**Setting the density of Al4CuIrRu2 (Pmmm) through the biaxial strain in the (100) plane**

The biaxial strain in the (100) plane is sought at which the density of Al4CuIrRu2 (Pmmm) reaches 8.52 g/cm³, within 0.01 g/cm³. This is answered by calculations with PBE in GPAW 26.7.0. Calculations can be carried out at 0, +0.75, +1.5 and +2.25 %, and at no other settings.

First, 0 % is tried. It gives 8.68 g/cm³. +0.75 % is chosen next. The reason is that the current value is too high and stretching a crystal usually lowers its density. The run at +0.75 % gives 8.60 g/cm³.

A straight line through the last two runs reaches the target at about +1.50 %. The nearest available setting is +1.5 %. It gives 8.52 g/cm³. The result is close enough to 8.52 g/cm³, and the search is complete.

For reference, the runs are tabulated below in the sequence in which they were performed.

```
strain (%)	density (g/cm³)
0	8.68
0.75	8.60
1.5	8.52
```